### Target uniaxial stress for MoTe2 (P6_3/mmc) and the strain along [11-20] under uniaxial stress that yields it

Target: a uniaxial stress of -2.4 GPa for MoTe2 (P6_3/mmc), within 0.2 GPa. The strain along [11-20] under uniaxial stress is varied. Runs use rev-vdW-DF2 in VASP. Runs are available only at -2, -1, +1 and +2 %.

The search starts at +2 %. The result is 2.1 GPa. Current value: too high. It is known that more stretching needs more tensile stress. That points to -1 %, which gives -1.2 GPa. The last two runs, joined by a straight line, point to about -2.1 %. The closest available setting is -2 %, which gives -2.5 GPa. This meets the target of -2.4 GPa. No further runs.